Goal: find the biaxial strain in the (0001) plane at which the minimum direct gap of SiO2 (P3_221) reaches 6.05 eV, within 0.01 eV. We run optB88-vdW calculations in CP2K. We take structures that were relaxed beforehand with r2SCAN, not with the method of these calculations. The setup allows runs at -2, -1, 0, +1 and +2 % and at no other settings.

We begin with −1 %, which yields 6.20 eV. Above target, direction unknown. Second run at +1 %: 6.10 eV.

Drawing a straight line through the last two points puts the target near +2.0 %. At +2 %, the nearest option, we obtain 6.05 eV. This meets the target of 6.05 eV, so no further runs are needed.